Which of these 9 crystals of space group R3 that contain oxygen has an elastic constant C33 of 228.9 GPa, to within 4.0 GPa? We work through them one at a time with PBE in VASP. The following table collects the formation energy of the candidates from earlier calculations.

| candidate | formation energy (eV/atom) |
|---|---|
| NaLiTa2O6 | −2.68 |
| LiNbTeO6 | −1.84 |
| AlGaIn2O6 | −1.94 |
| Fe2SnPbO6 | −1.27 |
| LiNbMoO6 | −2.31 |
| Mg2TiGeO6 | −2.53 |
| LiSn2SbO6 | −1.53 |
| Mg2ZrGeO6 | −2.59 |
| Mg2HfGeO6 | −2.64 |

For crystals of space group R3 that contain oxygen, earlier results show an elastic constant C33 that is mostly lower where the formation energy is higher. We let this guide which candidate to try.

Our first calculation is for Fe2SnPbO6: 160.9 GPa. To bring the value up we choose a lower formation energy: AlGaIn2O6 has −1.94 eV/atom and gives 230.8 GPa. That is within the tolerance, so this is the crystal we were looking for.